The aim here is to find the biaxial strain in the (110) plane at which CaLi2ZrAs4 (P4mm) has a mean nearest-neighbour distance of 2.6722 Å, give or take 0.0010 Å. Each run uses PBEsol in VASP. The available settings are limited to -0.75, 0, +0.75 and +1.5 %.

The first run, at 0 %, gives 2.6694 Å. +1.5 % comes next, because the value is too low and stretching a crystal usually moves its atoms apart. This run gives 2.6762 Å. A linear estimate from the last two runs points to about +0.62 %. The closest setting we can use is +0.75 %, and it gives 2.6725 Å. This result is within tolerance, and the search is done.

Here are all the runs from above, in the order they were carried out.

| strain (%) | mean nearest-neighbour distance (Å) |
|---|---|
| 0 | 2.6694 |
| 1.5 | 2.6762 |
| 0.75 | 2.6725 |